To find the thickness of a film with (11-20) faces that brings the ionisation energy of MgGeN2 (P3m1) to 5.20 eV within 0.02 eV, a series of PBE calculations was run in VASP. Calculations are, however, available only at 4.9, 6.5, 8.1 and 9.7 Å, so the answer must be drawn from these settings alone.

The calculation at 8.1 Å returns 4.91 eV. To learn how the value responds, a second calculation is carried out at 9.7 Å, the first having come out too low. It yields 4.83 eV. Since the previous step led away from the target, the setting is taken to 6.5 Å on the other side, where the result is 5.06 eV. Continuing in the same direction to 4.9 Å, one obtains 5.20 eV. The target of 5.20 eV is thereby met to within the tolerance, and the search stops here.